Which biaxial strain in the (100) plane brings AlGaO3 (Cm) to the wanted density?

We calculate the density of AlGaO3 (Cm) with PET-OMat-S in UPET at several values of the biaxial strain in the (100) plane, and stop when it reaches 4.577 g/cm³ within 0.006 g/cm³. We restrict the search to 0, +1, +2 and +3 %, since the setup allows runs at these settings only.

The first run, at 0 %, gives 4.662 g/cm³. The last run leaves the value too high. It is known that stretching a crystal usually lowers its density. Accordingly, the next run takes +1 %, giving 4.620 g/cm³.

By a linear estimate, the target lies at about +2.0 %. The run at +2 %, the nearest available setting, gives 4.580 g/cm³. This lies within the tolerance, and the search closes after three runs.